### The longitudinal speed of sound of crystals of two elements: locating a crystal with a wanted value

Among 15 crystals of two elements, the one with a longitudinal speed of sound of 5.721 km/s is to be found, to within 0.100 km/s. The candidates are calculated one at a time in SevenNet with SevenNet-l3i5. Before the search is started, the known values of volume per atom for the candidates are listed, taken from earlier calculations.

| candidate | structure | volume per atom (Å³) |
|---|---|---|
| TiNi3 | Cu3Au type | 11.7 |
| InN | rock salt | 13.1 |
| ErS | rock salt | 20.4 |
| Lu2O3 | P-4m2 | 14.7 |
| Ni4Ir5 | I4/mmm | 13.1 |
| Si11C | P3m1 | 18.8 |
| InSe | rock salt | 26.1 |
| LaS | rock salt | 25.4 |
| NbIr3 | Cu3Au type | 15.2 |
| Ca3Ga | Fm-3m | 30.0 |
| WAs2 | I4/mcm | 17.0 |
| AlPd7 | I4/mmm | 15.2 |
| ZrNi3 | Cu3Au type | 13.2 |
| Ta3Nb | Fm-3m | 18.3 |
| TaMo | Cmmm | 17.0 |

In earlier results for crystals of two elements, crystals with a larger volume per atom mostly showed a lower longitudinal speed of sound. Candidates are therefore picked with this trend in mind.

The calculation is first made for ErS, giving 4.246 km/s.

The value is too low. The next candidate is therefore ZrNi3, whose volume per atom of 13.2 Å³ is smaller, and 5.709 km/s is found for it.

The crystal that was sought has thus been found.